**Selecting nitrogen interstitials in crystals that contain germanium by defect formation energy**

Among 12 nitrogen interstitials in crystals that contain germanium, the one sought has a defect formation energy of -4.251 eV, allowing 0.300 eV. Its defect formation energy is obtained candidate by candidate with PBEsol in the unnamed plane-wave code.

Below, the maximum shift of a host atom of each candidate is given as found in earlier calculations.

| candidate | crystal structure | defect | max. shift of a host atom (Å) |
|---|---|---|---|
| Sc3GeN2 | P6_3/mmc | N interstitial, cell of 37 atoms | 0.2 |
| SiGe5N8 | I-4 | N interstitial, cell of 29 atoms | 0.6 |
| Pt2SiGe | P2_1/m | N interstitial, cell of 33 atoms | 0.5 |
| PdGe | Pnma | N interstitial, cell of 33 atoms | 0.5 |
| Ti5Ge3 | P6_3/mcm | N interstitial, cell of 33 atoms | 0.1 |
| Ge3N4 | P6_3/m | N interstitial, cell of 43 atoms | 0.5 |
| PtIrSiGe | Pmc2_1 | N interstitial, cell of 33 atoms | 0.4 |
| Ta2W2Si7Ge | Cm | N interstitial, cell of 37 atoms | 0.1 |
| Cu3Ge | P6_3/mmc | N interstitial, cell of 25 atoms | 0.4 |
| Hf3Ge2 | P4/mbm | N interstitial, cell of 31 atoms | 0.2 |
| MgGeSbN | P3m1 | N interstitial, cell of 37 atoms | 0.6 |
| Co2SiGe | P2_1 | N interstitial, cell of 33 atoms | 0.3 |

In earlier results for nitrogen interstitials in crystals that contain germanium, crystals whose maximum shift of a host atom is larger mostly had a higher defect formation energy. The search follows this rule within the family. The first candidate is the N interstitial in Ge3N4, with a defect formation energy of 4.449 eV. With the result too high, the N interstitial in Ti5Ge3 is chosen for its smaller maximum shift of a host atom of 0.1 Å. It returns -4.120 eV. This crystal matches the target of -4.251 eV and is the one that was looked for. The search ends after two runs.